Determination of the strain along [110] under uniaxial stress at which SrHfO3 (P4/mbm) attains a prescribed mean nearest-neighbour distance

The question addressed here is which strain along [110] under uniaxial stress yields a mean nearest-neighbour distance of 2.176 Å for SrHfO3 (P4/mbm), within 0.001 Å. It is answered by r2SCAN calculations in VASP 6.6.1. Runs are possible at -1.5, -0.75, 0, +0.75 and +1.5 % only, and no other settings were considered.

A first run at 0 % gives 2.181 Å. It is known that stretching a crystal usually moves its atoms apart. With the value so far too high, -1.5 % was therefore calculated next, giving 2.171 Å. The last two runs define a straight line that meets the target near -0.75 %. The closest setting that can be used is -0.75 %, which gives 2.176 Å. This result meets the target within the tolerance. The search was accordingly concluded, three runs having been made in all.

A complete list of the runs, arranged in the sequence in which they were carried out, is given in the table below.

<table>
<tr><th>strain (%)</th><th>mean nearest-neighbour distance (Å)</th></tr>
<tr><td>0</td><td>2.181</td></tr>
<tr><td>-1.5</td><td>2.171</td></tr>
<tr><td>-0.75</td><td>2.176</td></tr>
</table>